**Screening lead vacancies for a set value of defect formation energy**

The goal is a crystal with a defect formation energy of 1.441 eV, within 0.200 eV, from among 9 lead vacancies. Each candidate is computed separately using PBE in Quantum ESPRESSO.

Earlier calculations provide the following outward shift of the neighbours for the candidates.

| candidate | crystal structure | defect | mean outward shift of neighbours (Å) |
|---|---|---|---|
| KPb2 | cubic Laves | Pb vacancy, cell of 23 atoms | 0.00 |
| ZrTiPb2O6 | P4mm | Pb vacancy (site 2 of 2), cell of 29 atoms | 0.07 |
| PbGeO3 | R3c | Pb vacancy, cell of 29 atoms | 0.04 |
| PbS | I4/mmm | Pb vacancy, +2.25% biaxial strain in the (001) plane, cell of 31 atoms | 0.11 |
| ZrHfPb2O6 | R3m | Pb vacancy (site 2 of 2), cell of 29 atoms | 0.16 |
| PbTiO3 | P4mm | Pb vacancy, +0.5% biaxial strain in the (001) plane, cell of 29 atoms | 0.10 |
| BaCa2PbO | P4/mmm | Pb vacancy, cell of 29 atoms | 0.01 |
| Ta6InPb | Pm-3 | Pb vacancy, cell of 31 atoms | −0.15 |
| SiGe2Pb3 | P3m1 | Pb vacancy (next to 4 Ge), cell of 23 atoms | −0.91 |

Earlier results for lead vacancies show that those with a larger outward shift of the neighbours mostly have a higher defect formation energy. This guides the choice. The search starts with the Pb vacancy in PbGeO3, which gives 3.472 eV. To bring the value down, a candidate with a smaller outward shift of the neighbours is taken: the Pb vacancy in Ta6InPb, at −0.15 Å. The result is 2.564 eV. A value above the target calls for a smaller outward shift of the neighbours. The choice is the Pb vacancy in SiGe2Pb3, whose outward shift of the neighbours is −0.91 Å, and its result is 0.605 eV. The search yields no result. By the rule of the search and the values obtained so far, the required outward shift of the neighbours is between −0.91 Å and −0.15 Å. The candidates not yet tried all fall outside this range. The closest value, 0.605 eV, belongs to the Pb vacancy in SiGe2Pb3.